For AlN (zinc blende), we look for the thickness of a film with (110) faces at which the electron affinity equals 3.600 eV to within 0.020 eV. Each run uses LDA in VASP. All crystals entered the calculations in structures previously relaxed with PBE. We can run the calculation at 6.2, 9.3, 12.4 and 15.6 Å, but not at any other setting.

We start at 15.6 Å and obtain 3.250 eV.

Run one was made at the edge of the available settings. Its value was too low, which leaves settings on one side only. Setting 12.4 Å comes next and gives 3.303 eV.

Since the last step fell short, we go on to 9.3 Å, which returns 3.403 eV.

The change was in the right direction but too small. The next run, at 6.2 Å, yields 3.596 eV.

That meets the target of 3.600 eV within the tolerance. The search ends after four runs.